Biaxial strain in the (0001) plane as a route to a target in-plane stress in Ta5Si3 (P6_3/mcm)

At which biaxial strain in the (0001) plane does the in-plane stress of Ta5Si3 (P6_3/mcm) reach 8.373 GPa, within 0.900 GPa? Calculations with PET-OMAD-S in UPET answer this. Runs could be performed at -2, -1, +1 and +2 % and at no other settings.

At -2 %, the first run yields -9.726 GPa. Here the value was too low, and more stretching needs more tensile stress. The next setting chosen on that basis was +1 %, giving 4.248 GPa. On a straight line through the two latest results, the target falls at about +1.9 %, and the run at +2 %, the nearest available setting, gives 8.124 GPa. Since this is within the tolerance of the target value, the search was complete after three runs.